**Exercise: screening crystals that contain molybdenum for a chosen mean nearest-neighbour distance**

In this exercise I search 12 crystals that contain molybdenum for a mean nearest-neighbour distance of 2.53 Å, within 0.02 Å, calculating one candidate at a time with PBE+D3(BJ) in GPAW 26.7.0. I list the known mean atomic mass for each candidate here.

| candidate | structure | mean atomic mass (u) |
|---|---|---|
| Mo4Te2Se5S | P3m1 | 88.8 |
| Mo3Se2S4 | P1 | 63.8 |
| TaMoS4 | C2/m | 67.5 |
| PtMoTe2Se2 | P3m1 | 117.4 |
| TaVWMoO11 | R3m | 45.8 |
| TaMo3Se2S6 | P3m1 | 68.3 |
| NbMo3Te3Se2S3 | Pm | 84.8 |
| Mo2SeS3 | Pmc2_1 | 61.2 |
| NbMoS4 | Pmma | 52.8 |
| NbWMo2S8 | Pmm2 | 60.4 |
| MoGeAs2F4 | Amm2 | 49.3 |
| Ti2Mo2Se5S3 | P3m1 | 64.9 |

In earlier results for crystals that contain molybdenum, the mean atomic mass and the mean nearest-neighbour distance mostly rise together: a higher mean atomic mass usually means a larger mean nearest-neighbour distance. I let this guide the search. Starting with TaMoS4, I find 2.42 Å. Since the value is too low, I move to TaMo3Se2S6, whose mean atomic mass is higher at 68.3 u. The result is 2.44 Å. This is too low, so I take a crystal with a higher mean atomic mass next: NbMo3Te3Se2S3, whose mean atomic mass is 84.8 u. It gives 2.51 Å. This is the crystal I was looking for, so the search ends after three runs.